Task: find the biaxial strain in the (0001) plane at which B6P (R-3m) has a mean nearest-neighbour distance of 1.79 Å, within 0.01 Å. The runs use PBEsol in GPAW 26.7.0. Runs are possible only at -1.2, 0, +1.2 and +2.4 %.

The first run is at 0 %. It gives 1.76 Å. The result is too low. Recall that stretching a crystal usually moves its atoms apart. We therefore try +2.4 % and get 1.79 Å. This is within the tolerance. The search ends.